## A crystal with a chosen formation energy among crystals of space group Cm

The task in this entry is to find, among 9 crystals of space group Cm, one whose formation energy is −1.21 eV/atom within 0.10 eV/atom. Each candidate is calculated separately with PBEsol in VASP. The table below gives the known mean atomic mass of all candidates.

| candidate | mean atomic mass (u) |
|---|---|
| GePb2C | 124.8 |
| Cs6ZnSnSe6 | 104.0 |
| Cs2Cu2Br3Cl3 | 73.9 |
| Al3In5Sb4As2P2 | 84.6 |
| La3YO6 | 60.2 |
| Zn2CdTe2S | 88.4 |
| Lu2SiGeO7 | 51.1 |
| TaNb2AsP2 | 83.9 |
| CaInTlN2 | 77.5 |

The choice is guided by a trend seen earlier for crystals of space group Cm. Where the mean atomic mass is higher, the formation energy is mostly higher as well. A first calculation, for Zn2CdTe2S, gives a formation energy of −0.47 eV/atom. The value exceeds the target. Next comes Cs2Cu2Br3Cl3, with a lower mean atomic mass of 73.9 u, and it gives −1.10 eV/atom. Too high. I therefore pick La3YO6, whose mean atomic mass is lower at 60.2 u, and obtain −3.54 eV/atom. After three runs, I have not found a suitable crystal. The results and the search rule place the mean atomic mass of the wanted crystal between 60.2 u and 73.9 u, and no candidate left untried lies in that interval. The nearest value I obtained was −1.10 eV/atom, for Cs2Cu2Br3Cl3.